Searching crystals of space group I-42d for a wanted elastic constant C13

The target is an elastic constant C13 of 50 GPa, within 1 GPa, among 11 crystals of space group I-42d. Each candidate's elastic constant C13 is calculated in turn with r2SCAN in the unnamed code. Earlier calculations already give the mean nearest-neighbour distance of every candidate. They are listed below.

| candidate | mean nearest-neighbour distance (Å) |
|---|---|
| GaAgSe2 | 2.480 |
| GaAgTe2 | 2.679 |
| AlInAs2 | 2.506 |
| AgInTe2 | 2.803 |
| InCuTe2 | 2.645 |
| ZnSnP2 | 2.415 |
| Si2PbN4 | 1.799 |
| CdSiAs2 | 2.436 |
| CdPbAs2 | 2.675 |
| InCuSe2 | 2.472 |
| ZnGeP2 | 2.340 |

The choice of candidates rests on earlier results for crystals of space group I-42d: those with a larger mean nearest-neighbour distance mostly have a lower elastic constant C13. First candidate: GaAgTe2, giving 39 GPa. That is too low, so the next candidate has a smaller mean nearest-neighbour distance: InCuTe2, at 2.645 Å. It gives 40 GPa. The result is below the target, so I took AlInAs2, with a smaller mean nearest-neighbour distance of 2.506 Å. It gives 50 GPa. This is the crystal in question. The search is finished after three runs.